Using HSE06@PBE in GPAW 26.7.0, we looked for the biaxial strain in the (0001) plane at which the band gap of AlGaF6 (R-3) equals 7.99 eV to within 0.01 eV. Before these calculations, all structures were relaxed with PBE. Only the settings 0, +0.75, +1.5 and +2.25 % are available for runs, so the search is limited to these.

At +0.75 %, the first calculation yields 8.03 eV.

That is above the target. To see which way the value moves, we also ran at +1.5 % and obtained 7.97 eV.

The search ends without a setting that meets the tolerance. The target of 7.99 eV lies between the results for the neighbouring settings +0.75 % and +1.5 %, but neither comes close enough. The nearer of the two is +1.5 %, with 7.97 eV, and a straight line between the two results reaches the target at about +1.25 %.